Using VASP with PBEsol, we search for the share of Zr replaced by Sc that gives ZrB2 (P6/mmm) a lattice parameter c of 3.510 Å, accepting any result within 0.001 Å of this value. Runs are available at 0, 33.3, 66.7 and 100 % and at no other setting.

The first run, at 66.7 %, gives 3.498 Å. Since the value is too low and a single point cannot indicate which way to proceed, a second run at 33.3 % follows. It gives 3.500 Å.

Since the previous step was in the right direction but too short, we proceed to 0 %, where the result is 3.510 Å. This lies within the tolerance around the target of 3.510 Å, so the search ends here after three runs.